To find which of 12 crystals that contain titanium has a formation energy of −3.001 eV/atom within 0.100 eV/atom, I calculated the candidates one by one using VASP 6.6.1 at the r2SCAN level.

The candidates and their known mean atomic masses are as follows.

| candidate | structure | mean atomic mass (u) |
|---|---|---|
| TiW | R3 | 115.85 |
| TiTaSi2 | Pm | 71.25 |
| SrTi2PbO6 | P4mm | 48.65 |
| Ti5AlSb2 | I4/mcm | 63.73 |
| ZrTiMoN3 | Pm | 46.18 |
| Ti2Sb2O7 | Fd-3m | 41.02 |
| SrCaHfTiO6 | F-43m | 45.00 |
| TiTaO4 | I-4m2 | 48.80 |
| ZrTi2GeO8 | Cm | 32.30 |
| Ba3Ti2TaO9 | P4/mmm | 55.51 |
| TiAlAu2 | Heusler | 117.20 |
| Hf2TiSnPb4O12 | I4mm | 77.22 |

For crystals that contain titanium, earlier results indicate that the formation energy is mostly higher where the mean atomic mass is higher. I chose the candidates accordingly.

I began with Ti2Sb2O7, which gave −2.318 eV/atom. To bring the value down, I chose ZrTi2GeO8, whose mean atomic mass is lower at 32.30 u. Its result was −3.038 eV/atom. With this result inside the tolerance, this crystal is the one sought, found after two runs.